**Reaching a target volume per atom in ZnCd3Te4 (P-43m) by adjusting the share of Te replaced by Se**

Using PBEsol in SIESTA, we look for the share of Te replaced by Se that brings the volume per atom of ZnCd3Te4 (P-43m) to 30.8 Å³, with a tolerance of 0.3 Å³. The available settings are limited to 0, 25, 50, 75 and 100 %.

The first calculation is done at 50 %. It comes out at 29.2 Å³. That is too low, and a single run doesn't tell us which way to go, so a second run is made at 100 %. It gives 26.4 Å³. Drawing a straight line through the last two results, we expect the target near 21 %. We take the closest available setting, 25 %, and get 30.7 Å³. The result falls within the tolerance, so the search is finished after three runs.